Of 13 crystals of two elements, we looked for one with a minimum optical phonon frequency of 240 cm⁻¹ to within 8 cm⁻¹, calculating the minimum optical phonon frequency with PBE+D4 in VASP for one candidate at a time. Each candidate's mean nearest-neighbour distance, taken from earlier calculations, is given in the table.

```
candidate  structure  mean nearest-neighbour distance (Å)
SrF2        fluorite                                 2.53
Bi2Te3          R-3m                                 3.10
MgCl2      CdI2 type                                 2.50
MgBr2      CdI2 type                                 2.67
MgI2       CdI2 type                                 2.91
Cu2O           Pn-3m                                 1.85
GaAs        wurtzite                                 2.45
GaP         wurtzite                                 2.35
MgI2            R-3m                                 2.91
Bi2Se3          R-3m                                 2.90
MgZn         WC type                                 2.85
AlN         wurtzite                                 1.89
BN          wurtzite                                 1.56
```

Earlier results for crystals of two elements showed that those with a larger mean nearest-neighbour distance mostly had a lower minimum optical phonon frequency, and this guided the choice.

We started with MgBr2, which gave 93 cm⁻¹.

The value fell short of the target, so we moved to a smaller mean nearest-neighbour distance and took AlN (1.89 Å), which gave 238 cm⁻¹.

That matched the target of 240 cm⁻¹, so the search stopped after two runs.